Tuning the ionisation energy of SiGe (wurtzite) by thickness of a hydrogen-capped film with (10-10) faces

This entry determines the thickness of a hydrogen-capped film with (10-10) faces at which the ionisation energy of SiGe (wurtzite) reaches 4.93 eV, within 0.01 eV, using HSE06@PBE calculations in GPAW. All structures were first relaxed with PBEsol. Calculations are available only at the following settings: 6.8, 10.1, 13.5 and 16.9 Å.

The first run, at 10.1 Å, gives 4.77 eV.

Since one run cannot show the direction, a second is made at 16.9 Å after this low value. It returns 4.64 eV.

The last step went the wrong way, so the next run is on the other side, at 6.8 Å. It gives 4.93 eV.

The search is complete after three runs, since the result lies within the tolerance.

All runs are collected in the following table, in the order carried out.

```
thickness (Å)  ionisation energy (eV)
10.1                             4.77
16.9                             4.64
6.8                              4.93
```